Target: a strain normal to the plane of 0.31 % for HfTaPb2O6 (P4/mmm), with a tolerance of 0.06 %. We vary the biaxial strain in the (001) plane and calculate each case with PBEsol in VASP 6.6.1. Any run has to use one of -1, -0.5, +0.5 and +1 %. Settings in between are not available.

The first calculation is at -1 %, and it gives 0.61 %. The value so far is too high. Since a crystal that is stretched in a plane usually gets thinner across it, the next setting to try is +0.5 %, and it gives -0.28 %. Drawing a line through the last two points puts the target near -0.49 %. We take -0.5 %, the closest option, and get 0.30 %. This is close enough to 0.31 %, within the tolerance. The search ends after three runs.

All the runs so far appear below, from first to last.

```
strain (%)  normal strain (%)
-1                       0.61
0.5                     -0.28
-0.5                     0.30
```